Screening crystals that contain silicon for a target linear thermal expansion coefficient at 300 K

This example shows how to search 11 crystals that contain silicon for a linear thermal expansion coefficient at 300 K of 10.5 ×10⁻⁶/K, to within 0.3 ×10⁻⁶/K, by calculating the linear thermal expansion coefficient at 300 K of one candidate at a time with PET-OMAD-S in UPET 0.3.1. Here is the formation energy of each candidate, as found in earlier calculations.

```
candidate     structure  formation energy (eV/atom)
Mg8Si3Ge          Pm-3m                     −0.1934
RuWSi      half-Heusler                     −0.1118
HfRuSi             Pnma                     −0.9372
Cu2HgSiS4         I-42m                     −0.4450
SiSn        zinc blende                      0.1398
TiSi2C3           I-4m2                     −0.1150
ScPdSi             Pnma                     −1.0683
Si4Ge3C           P-43m                      0.1638
TaPdSi             Pnma                     −0.6924
LaSi               Pnma                     −0.7782
ZrSiS            P4/nmm                     −1.3510
```

In earlier results for crystals that contain silicon, the formation energy and the linear thermal expansion coefficient at 300 K mostly move in opposite directions, with a higher formation energy going with a smaller linear thermal expansion coefficient at 300 K. This tells us which candidate to pick.

The search starts with LaSi, for which we obtain 12.6 ×10⁻⁶/K. Too high. Following the rule of thumb, we move to a higher formation energy and try Cu2HgSiS4 (−0.4450 eV/atom), which gives 7.0 ×10⁻⁶/K. If we draw a straight line through the last two results, the target falls at a formation energy of roughly −0.6532 eV/atom. The closest remaining candidate is TaPdSi (−0.6924 eV/atom), which gives 10.3 ×10⁻⁶/K. The answer is TaPdSi, with 10.3 ×10⁻⁶/K. It took three runs to get there.